## Selecting from crystals that contain aluminium by band gap

This search asks which of 12 crystals that contain aluminium has a band gap of 0.9 eV, within 0.1 eV. We calculate the band gap with PBE+D3(BJ) in Quantum ESPRESSO, one candidate at a time. The crystal structures come from an earlier relaxation with PBE. The following table gives the known mean atomic mass for all candidates.

```
candidate           mean atomic mass (u)
Al4Sb3As3P4 (R3m)                  58.70
AlGa2InSb4 (P-4m2)                 96.04
Al4AsP3 (R3m)                      34.47
GaAlSb2 (Pmc2_1)                   85.06
AlGaIn2P4 (Pm)                     56.28
AlB5P6 (Cm)                        22.24
Al6As2C3 (R-3m)                    31.62
GaAlP2 (P-4m2)                     39.66
AlInO3 (R3m)                       37.96
AlInO3 (Imma)                      37.96
Al4SbAs2P (Pm)                     51.31
Al2BN3 (Immm)                      17.80
```

This trend holds for crystals that contain aluminium in earlier results: as the mean atomic mass gets higher, the band gap mostly gets smaller. It guides which candidate comes next.

The search begins with Al2BN3, which gives 2.3 eV. To bring the value down, the next candidate is AlGaIn2P4, with a higher mean atomic mass of 56.28 u. It gives 0.9 eV. This crystal reaches the target of 0.9 eV within the tolerance, and the search stops.